To find a crystal among 11 films that contain gallium whose work function equals 4.308 eV within 0.030 eV, we calculated the work function candidate by candidate using PBE in VASP. Earlier calculations provide the mean nearest-neighbour distance for each candidate, and these values are collected in the following table.

```
candidate          crystal structure                     film  mean nearest-neighbour distance (Å)
Al2Ga4Sb4AsN(010)                  –    9 Å, N at the surface                                2.459
AlGaAu(111)                        –   7 Å, Al at the surface                                2.624
GaCu3(0001)                 P6_3/mmc                    4.3 Å                                2.617
Ga2GeSn3(010)                      –   8 Å, Ga at the surface                                2.775
GaInSbAs(010)                   Pmm2                   19.8 Å                                2.645
Al4GaN5(100)                    C2/m                   16.8 Å                                1.966
Ti5Al9Ga6(100)                     –  10 Å, Ga at the surface                                2.720
HfGa(11-20)                  WC type                    6.2 Å                                2.813
Ti2AlGa(110)                  P4/mmm                    8.0 Å                                2.770
Ga2SbAsP2(100)                  Imm2                    7.8 Å                                2.465
GaInPt(110)             half-Heusler                    4.4 Å                                2.584
```

The choice of candidates was guided by earlier results for films that contain gallium, in which a larger mean nearest-neighbour distance mostly goes together with a smaller work function. For the first candidate, GaCu3(0001), we obtain a work function of 4.511 eV. This is above the target, so we turned to a crystal with a larger mean nearest-neighbour distance, namely Ti5Al9Ga6(100) (2.720 Å), which gives 4.316 eV. Its value matches the target of 4.308 eV within the tolerance, so this is the crystal that was sought.